Crystals that contain copper screened for a target elastic constant C11

Target: elastic constant C11 of 191.3 GPa, within 7.0 GPa, among 13 crystals that contain copper. Method MACE-MPA-0, program MACE 0.3.16, one candidate per run. Values of volume per atom for the candidates are known from earlier calculations and are given in the following table.

| candidate | volume per atom (Å³) |
|---|---|
| Ta3Cu2 (P-3m1) | 16.54 |
| GaCuBS4 (I-4) | 17.82 |
| FeCuSn2O6 (R3) | 11.97 |
| AlCoCuRu (F-43m) | 12.65 |
| Li6CuCl8 (Fm-3m) | 18.38 |
| CuRh2Te4 (spinel) | 24.19 |
| MnCu3Sb2 (P4mm) | 17.00 |
| GaCuPtAs (P3m1) | 16.96 |
| Al2NiCuRu2 (P4mm) | 12.91 |
| CoCu (R-3m) | 11.45 |
| MgCu2Sn (P6_3/mmc) | 16.78 |
| Cu3Sb2P4 (P-43m) | 21.55 |
| Zn3Ni2Cu (P4/mmm) | 12.39 |

Earlier results for crystals that contain copper show that those with a larger volume per atom mostly have a lower elastic constant C11. This trend, which holds for crystals that contain copper, was used to guide the choice. First run, Li6CuCl8: elastic constant C11 38.0 GPa. Since the result is too low, CoCu follows, its volume per atom being smaller at 11.45 Å³. It gives 331.1 GPa. This is too high, so a crystal with a larger volume per atom is taken next: MnCu3Sb2, with 17.00 Å³. It gives 102.8 GPa. The value falls short of the target. A smaller volume per atom is chosen, that of Al2NiCuRu2 (12.91 Å³), giving 261.5 GPa. Too high. Next is Ta3Cu2, whose volume per atom is larger (16.54 Å³). Result: 188.9 GPa. This result meets the target of 191.3 GPa, so the crystal sought has been found, after five runs.